Which of 9 films with (11-20) faces that contain chlorine has a minimum direct gap of 4.0 eV, within 0.1 eV? Minimum direct gap is calculated one candidate at a time with PBE in VASP 6.6.1.

Mean nearest-neighbour distance for each candidate, from earlier calculations:

| candidate | crystal structure | film | mean nearest-neighbour distance (Å) |
|---|---|---|---|
| LiCuCl2(11-20) | P3m1 | 7.8 Å | 2.28 |
| CsNaCl2(11-20) | R-3m | 6.7 Å | 2.94 |
| K5BrCl4(11-20) | R-3m | 9.1 Å | 3.10 |
| Na3Ag2Cl5(11-20) | R-3m | 6.1 Å | 2.63 |
| CsMgICl2(11-20) | – | 7 Å, I at the surface | 2.78 |
| CuCl(11-20) | wurtzite | 3.8 Å | 2.23 |
| CsRbICl(11-20) | R3m | 5.1 Å | 3.29 |
| GaCuPCl(11-20) | R3m | 5.8 Å | 2.26 |
| LiYNCl(11-20) | R3m | 3.5 Å | 2.13 |

The choice is guided by earlier results for films with (11-20) faces that contain chlorine: where the mean nearest-neighbour distance is larger, the minimum direct gap is mostly larger. Run 1 is GaCuPCl(11-20), with minimum direct gap at 1.3 eV. The result is too low, so K5BrCl4(11-20) follows, its mean nearest-neighbour distance larger at 3.10 Å. Result 4.0 eV. That meets the target. The search ends with this crystal after two runs.